Using PBE in the unnamed plane-wave code, we look for the biaxial strain in the (0001) plane at which Mg2ZnCd4S7 (R-3m) has a volume per atom of 19.09 Å³, give or take 0.05 Å³. Calculations are only available at the following settings: -2, -1, 0, +1 and +2 %.

Our first run is at -2 % and gives 18.85 Å³. With the value too low at this point, the physics helps: stretching a crystal usually gives it more volume. Following that, the next setting is 0 %, which gave 19.34 Å³. Drawing a straight line through the last two results puts the target at about -1.0 %. We run at -1 %, the closest setting available, and get 19.10 Å³. This is close enough to the target of 19.09 Å³, and the search ends after three runs.